# Adjustment of strain along [100] under uniaxial stress to set the mean nearest-neighbour distance of Mo4Se7S (Pm)

The strain along [100] under uniaxial stress is sought at which Mo4Se7S (Pm) has a mean nearest-neighbour distance of 2.4987 Å, with a tolerance of 0.0008 Å. Calculations with PET-MAD-S 1.6+D3(BJ) in UPET 0.3.1 decide the question. Only the settings -2.4, -1.2, 0, +1.2 and +2.4 % can be computed.

Run 1: at 0 %, result 2.4943 Å. Present result: too low. Relevant relation: stretching a crystal usually moves its atoms apart. Next setting: +2.4 %. Result at +2.4 %: 2.4991 Å. The tolerance is met, and no further runs are needed. The search took two runs.